### Finding a wanted extinction coefficient at 193 nm among crystals that contain silver

Which of 13 crystals that contain silver has an extinction coefficient at 193 nm of 2.050, to within 0.030? We calculate the extinction coefficient at 193 nm one candidate at a time with PBEsol in VASP. For each candidate the minimum direct gap is already known from earlier calculations:

```
candidate	minimum direct gap (eV)
ScInAg2S4 (P2/m)	1.323
Mg2GaAgS4 (I-42m)	2.074
MgCuAgSiSe4 (I-4)	0.666
AlGa2Ag3S6 (P31c)	1.238
AlGaAg2Se4 (I-4)	0.649
AgNbO3 (P4mm)	1.626
VAgO3 (R-3)	1.389
ScAg2BiS4 (P2/m)	1.193
Sc2CuAgS4 (I-4)	1.586
CaAg2S2 (P-3m1)	0.773
AlAgSe2 (I-42d)	1.079
ScAgO2 (R-3m)	2.692
Mg2InAgS4 (I-42m)	1.631
```

In earlier results for crystals that contain silver, a larger minimum direct gap usually came with a lower extinction coefficient at 193 nm. The search makes use of this.

We start with VAgO3, which gives 1.367. Too low, so we pick a smaller minimum direct gap. For AlGaAg2Se4, with 0.649 eV, we get 2.039. So this is the crystal that matches the target of 2.050, and the search ends.